# BiPO4 (Cmcm): reaching a target volume per atom by varying the biaxial strain in the (010) plane

Search for BiPO4 (Cmcm): at what biaxial strain in the (010) plane is the volume per atom equal to 13.419 Å³, within 0.020 Å³? Each run is a PBEsol calculation in Quantum ESPRESSO 7.5. Runs are available only at 0, +0.75, +1.5 and +2.25 %.

Run 1 at 0 % gives 13.278 Å³. The value is too low, and stretching a crystal usually gives it more volume. So +1.5 % comes next. It gives 13.582 Å³. A straight line through the last two runs reaches the target at about +0.70 %. The nearest setting available is +0.75 %. It gives 13.431 Å³. That is close enough to 13.419 Å³. Search done after three runs.